The target is a band gap of 1.9 eV, within 0.2 eV. The candidates are 12 crystals that contain oxygen. Each is calculated in turn with r2SCAN in VASP. The structures used here come from a relaxation with LDA. The mean atomic mass is known for all candidates. The table gives it.

| candidate | mean atomic mass (u) |
|---|---|
| Mg3ZnO4 (P4/mmm) | 25 |
| HfSn2Pb3O9 (Cmmm) | 79 |
| TaAg3Sb2O9 (P-3m1) | 59 |
| Mg2TiSn3O10 (Cm) | 38 |
| MgTiBi2O6 (R3) | 59 |
| ZrRuPb2O6 (Pmm2) | 70 |
| ZrO2 (Pca2_1) | 41 |
| KNbO3 (R3m) | 36 |
| Mg2TiO4 (P4_122) | 23 |
| ZrTiPb2O6 (P4/mmm) | 65 |
| TiZnMoO6 (Cm) | 34 |
| NbSnPb2O6 (P4/mmm) | 72 |

For crystals that contain oxygen, mean atomic masses and band gaps mostly move in opposite directions in earlier results. So a higher mean atomic mass points to a smaller band gap. The choice follows this rule. First candidate: ZrRuPb2O6, with a band gap of 0.0 eV. The value falls short of the target. We pick a lower mean atomic mass. ZrO2 has 41 u and yields 4.5 eV. This is too high. So a crystal with a higher mean atomic mass comes next. That is ZrTiPb2O6, with a mean atomic mass of 65 u. It gives 2.0 eV. This crystal fits. The search is complete after three runs.